The question addressed here is at which shear strain between [100] and [010] the band gap of ZrTi2Pb3O9 (Pm) reaches 1.92 eV, within 0.01 eV, and it is answered by PBEsol calculations in CP2K 2026.2. The geometries were not relaxed anew here, but taken from an earlier relaxation with r2SCAN. Calculations are available only at 0, +1.5, +3 and +4.5 %, so the answer can be given only in terms of these settings.

The first run, at +4.5 %, gives 2.00 eV. With the first run at one end of the range producing a value that was too high, only settings lying on one side were left to examine. Of these, +1.5 % came next, and the result was 1.92 eV. This lies within the tolerance of the target, and the search therefore ends here.